Tuning the longitudinal speed of sound of GaP (zinc blende) by biaxial strain in the (111) plane

We determine the biaxial strain in the (111) plane for which the longitudinal speed of sound of GaP (zinc blende) comes to 6.27 km/s, within 0.01 km/s, by a sequence of calculations with PBEsol in Quantum ESPRESSO. At settings other than -3, -2, -1 and 0 %, no runs could be done.

The first run, at 0 %, gives 6.12 km/s. At the outermost setting the first result falls short of the target. The remaining candidates all lie on one side of it, so −1 % follows, with the result 6.20 km/s. A straight line through the last two runs reaches the target at about −1.9 %. The nearest available setting is −2 %, which gives 6.28 km/s. The result therefore agrees with the target of 6.27 km/s within the tolerance, and no further run is needed.